Adjusting biaxial strain in its plane to reach a target mean nearest-neighbour distance for MgPbO2 (single layer)

This search looks for the biaxial strain in its plane at which the mean nearest-neighbour distance of MgPbO2 (single layer) equals 2.07 Å within 0.01 Å. Each run is a PET-OMAD-S calculation in UPET. Runs are possible at -3, -1.5, 0, +1.5 and +3 %, and at no settings outside this list.

The run at 0 % comes first and gives 2.09 Å. The value so far is too high. Since stretching a crystal usually moves its atoms apart, I moved to −1.5 %, which gave 2.07 Å. The value is within the tolerance, which completes the search in two runs.